For Al2PN (R3m), the in-plane stress depends on biaxial strain in the (0001) plane. Which value gives 2.68 GPa, within 0.60 GPa? PBEsol calculations in Quantum ESPRESSO decide. Each run must use one of the listed settings. These are -3, -1.5, +1.5 and +3 %.

First try: −3 %. This gives −5.53 GPa. Our value is too low. Because more stretching needs more tensile stress, the search moves toward +1.5 %. That run gives 3.04 GPa. This is within the tolerance. The search ends. Interpolating between the runs, the value would be exactly 2.68 GPa near +1.31 %.